At which biaxial strain in the (0001) plane does the mean nearest-neighbour distance of ScBi2SbTe6 (R3m) come to 3.0310 Å, within 0.0020 Å? We answer this with PBE+D3(BJ) calculations in VASP. The available settings are -1.2, 0, +1.2 and +2.4 %. No others can be used.

The first run is at +1.2 %. It gives 3.0202 Å. The value so far is too low. We know that stretching a crystal usually moves its atoms apart. The next setting is therefore +2.4 %. It gives 3.0311 Å. This is close enough. The search is complete after two runs.